The density of NbVC (P3m1) as a function of share of Nb replaced by W

The question for NbVC (P3m1) is which share of Nb replaced by W puts its density at 11.968 g/cm³, allowing 0.200 g/cm³ either way. We find out with vdW-DF-cx calculations in VASP. Only the settings 0, 33.3, 66.7 and 100 % were available for the calculations.

The first run, at 66.7 %, gives 10.156 g/cm³. The result falls short of the target, and one run gives no direction, so the next run is at 0 %. It gives 6.956 g/cm³. Wrong direction, so we switch to 100 % on the other side and get 11.852 g/cm³. Since the result now agrees with the target within the tolerance, no further runs are needed.

Below is the full list of runs from this part of the work, in chronological order.

```json
[
  {"share replaced (%)": 66.7, "density (g/cm³)": 10.156},
  {"share replaced (%)": 0, "density (g/cm³)": 6.956},
  {"share replaced (%)": 100, "density (g/cm³)": 11.852}
]
```